We ask at which biaxial strain in the (001) plane the minimum direct gap of Tl2ICl (Amm2) reaches 1.58 eV, within 0.01 eV, and answer this with calculations using rev-vdW-DF2 in VASP. Only the settings -2.4, -1.6, -0.8 and 0 % enter the calculations, so the answer must come from among them.

Starting at -1.6 %, we find 1.65 eV.

This is too high, and a single run does not show which way to go, so a second run follows at 0 %. It gives 1.58 eV.

This is within the tolerance of the target value, so the search ends.